# Selecting from crystals that contain indium by effective electron mass

The aim is to find, among 14 crystals that contain indium, a crystal whose effective electron mass is 0.10 mₑ to within 0.01 mₑ. Candidates are calculated one after another using PBE in the unnamed code.

The table below lists the minimum direct gap of each candidate, taken from previous calculations.

```
candidate   structure  minimum direct gap (eV)
YScInN3          Imm2                    1.537
ScGaIn2O6       P-6m2                    1.847
YSc4InN6           C2                    1.471
YInSiGeO7          P1                    3.115
GaIn2BN4           Pm                    0.464
AlInO3           R-3c                    2.009
CuInS2       P6_3/mmc                    0.952
Al2In3P5          R3m                    1.179
GaIn2P3            Cm                    0.660
YAl6InO12          P1                    3.645
GaInN2           R-3m                    0.529
Al2Ga3InN6         Cm                    1.665
AlInO3         I4/mcm                    0.776
KIn2AgSe4         I-4                    0.586
```

In earlier results for crystals that contain indium, the minimum direct gap and the effective electron mass mostly rise together, so that a larger minimum direct gap tends to accompany a larger effective electron mass. This informs the choice of candidate.

1. For the first candidate, CuInS2, the effective electron mass comes out as 0.20 mₑ.
2. Being too high, the last result points to a smaller minimum direct gap. GaIn2BN4, with 0.464 eV, is calculated next and gives 0.10 mₑ.

GaIn2BN4 meets the target with 0.10 mₑ, after two runs.